Here 10 crystals that contain scandium are checked one at a time for a maximum zone-centre phonon frequency without LO shift of 208.0 cm⁻¹, to within 20.0 cm⁻¹, using PET-OMat-S in UPET.

We have the mean nearest-neighbour distance for all candidates from earlier calculations. They are listed here.

| candidate | structure | mean nearest-neighbour distance (Å) |
|---|---|---|
| Sc5C3N | P6_3mc | 2.149 |
| Sc5Al2N7 | R-3m | 2.190 |
| ScInPt2 | Heusler | 2.858 |
| ScVSi4 | F222 | 2.551 |
| ScGe2SbTe5 | Cm | 2.816 |
| ScNbGe2Te2 | P4mm | 2.839 |
| ScAl2BiO6 | R3 | 1.971 |
| Sc2HfN3 | P-3m1 | 2.242 |
| ScZrIr4 | F-43m | 2.768 |
| ScAl2GaN4 | R-3m | 2.097 |

In earlier results for crystals that contain scandium, the maximum zone-centre phonon frequency without LO shift was mostly lower where the mean nearest-neighbour distance was larger. This helps decide which candidate to try.

First up is Sc2HfN3, with a maximum zone-centre phonon frequency without LO shift of 545.7 cm⁻¹.

That is above the target. A crystal with a larger mean nearest-neighbour distance should help, so ScGe2SbTe5 (2.816 Å) is next, giving 196.6 cm⁻¹.

Found it after two runs. The search ends.